### Search among crystals of space group I-42m for a given elastic constant C44

Which of 8 crystals of space group I-42m has an elastic constant C44 of 119.45 GPa, within 1.00 GPa? The elastic constant C44 is calculated for one candidate at a time with PET-OMat-S+D3(BJ) in UPET 0.3.1. Earlier calculations give the mean nearest-neighbour distance of every candidate, as set out in the following table.

<table>
<tr><th>candidate</th><th>mean nearest-neighbour distance (Å)</th></tr>
<tr><td>B4Sb2AsP</td><td>2.064</td></tr>
<tr><td>TlAgHg2Te4</td><td>2.796</td></tr>
<tr><td>Ga2CdSiAs4</td><td>2.423</td></tr>
<tr><td>Ga2CdSnAs4</td><td>2.521</td></tr>
<tr><td>InAgHg2Te4</td><td>2.790</td></tr>
<tr><td>Ga2CdGeAs4</td><td>2.476</td></tr>
<tr><td>Cu2HgGeTe4</td><td>2.597</td></tr>
<tr><td>Ga2CdPbAs4</td><td>2.533</td></tr>
</table>

In earlier results for crystals of space group I-42m, those with a larger mean nearest-neighbour distance have mostly shown a lower elastic constant C44. The search makes use of this. For Ga2CdPbAs4, the first candidate, the elastic constant C44 comes out at 33.38 GPa. The result falls short of the target. The next candidate is therefore B4Sb2AsP, whose mean nearest-neighbour distance is smaller at 2.064 Å, and it yields 120.09 GPa. As the value meets the target of 119.45 GPa within the tolerance, the search ends with this crystal.